The search covers 11 crystals that contain magnesium. The goal is a band gap of 0.7 eV, within 0.1 eV. One by one, candidates get an LDA calculation in FLEUR. Before these calculations, the structures had been relaxed with PBEsol. We already know the mean atomic mass of all candidates. Here it is.

```
candidate    structure  mean atomic mass (u)
Mg2SbCl           P3m1                  51.5
La4MgP4O         P-43m                  72.0
MgWO4             P2/c                  45.4
MgMn3Te4         P-43m                  87.4
MgAl2      cubic Laves                  26.1
MgF2            rutile                  20.8
Mg3Zn2O5          R-3m                  28.4
MgSe       zinc blende                  51.6
CaMg3O4          Pm-3m                  22.1
MgPbSe2           R-3m                  97.4
MgZn2O3         I4/mmm                  33.8
```

The choice follows a trend seen in earlier results for crystals that contain magnesium. In these crystals, the band gap mostly falls as the mean atomic mass rises. A higher mean atomic mass usually means a smaller band gap.

We start with CaMg3O4. The result is 3.5 eV. Too high. Mg2SbCl has a higher mean atomic mass, namely 51.5 u, so it comes next. It gives 0.7 eV. That is close enough to 0.7 eV. The search among the crystals ends here.